Question: which strain along [010] under uniaxial stress gives Ga2AsP (Pmn2_1) a band gap of 0.925 eV, within 0.008 eV? It is answered by runs with PBEsol in Quantum ESPRESSO. Results can be obtained for 0, +0.8, +1.6 and +2.4 %, and for no other settings.

At 0 %, the first run gives 1.036 eV. At the outermost setting the value was already too high. The remaining settings therefore all lie on one side, and +1.6 % comes next, giving 0.929 eV. The search therefore ends here, after two runs, with a result close enough to 0.925 eV.